# The biaxial strain in the (001) plane needed for a given volume per atom of Sc4ZrHfO10 (Amm2)

The aim is to find the biaxial strain in the (001) plane that brings the volume per atom of Sc4ZrHfO10 (Amm2) to 13.212 Å³, to within 0.020 Å³. Each run is a calculation with PBEsol in VASP 6.6.1. Calculations are available only at -1.5, -1, -0.5 and 0 %.

The first run, at -1 %, gives 13.168 Å³. So far the value is too low. It is known that stretching a crystal usually gives it more volume, and this points to 0 % as the next setting. The calculation there gives 13.323 Å³. By a linear estimate from the last two runs, the target lies at about -0.72 %. The closest setting that can be used is -0.5 %, and it gives 13.246 Å³. No available setting meets the target of 13.212 Å³. Its value lies between the results for the neighbouring settings -1 % and -0.5 %, but both miss the tolerance. The nearest is -0.5 %, at 13.246 Å³, and a linear interpolation places the target at about -0.72 %.

All the runs described above are collected in the following table, in the order they were carried out.

| strain (%) | volume per atom (Å³) |
|---|---|
| -1 | 13.168 |
| 0 | 13.323 |
| -0.5 | 13.246 |